We look for the pressure at which Sc2AlIn3N6 (P1) has a band gap of 1.847 eV, within 0.009 eV. The runs use PBEsol in SIESTA 5.4.2. Admissible settings: 0, 2.5, 5 and 7.5 GPa. No intermediate values can be computed.

The first run, at 0 GPa, gives 1.793 eV. The first run used a setting at one end of the range, and its value was too low. Only settings on one side remain, so the next run uses 5 GPa. It gives 1.914 eV. The linear estimate from the last two runs is about 2.2 GPa. The next run is at the nearest setting, 2.5 GPa, and gives 1.850 eV. The tolerance is met, so no further run is needed.